# Finding a specified band gap among crystals that contain indium

This protocol describes a search through 15 crystals that contain indium for a band gap of 3.313 eV, within 0.100 eV. The candidates are calculated one by one with GPAW at the HSE06@PBE level. The calculations used structures that had first been relaxed with PBEsol. Each candidate is listed below with its mean atomic mass, which is known in advance.

```
candidate       structure  mean atomic mass (u)
Ga4InBN6             P3m1                    41
Al2InP3              Imm2                    44
Al3InSb4            P-43m                    85
Sr2YInSe5          Cmc2_1                    86
Ga3In5S8               C2                    65
AlInSbP               R3m                    74
ZnAlInO4              R3m                    39
Al2InAs3               Cm                    66
Al5In2Sb3AsP3          Cm                    64
AlGaIn2O6           P-3m1                    42
In2Se3               P6_1                    93
AlGa2InSb4           Pmm2                    96
Zn2In2O5         P6_3/mmc                    49
InAgTeS        I2_12_12_1                    96
Al5InAs3P3             Cm                    47
```

To guide the choice, we rely on a trend seen in earlier results for crystals that contain indium: where the mean atomic mass is higher, the band gap is mostly smaller.

We begin with Zn2In2O5. Result: 2.512 eV.

The value falls short of the target. A candidate with a lower mean atomic mass is ZnAlInO4 (39 u), and its result is 3.724 eV.

Linear estimate from the last two points: a mean atomic mass of about 42 u. The closest remaining candidate is AlGaIn2O6, at 42 u, and it yields 3.326 eV.

The search is complete: this is the crystal we were after, found after three runs.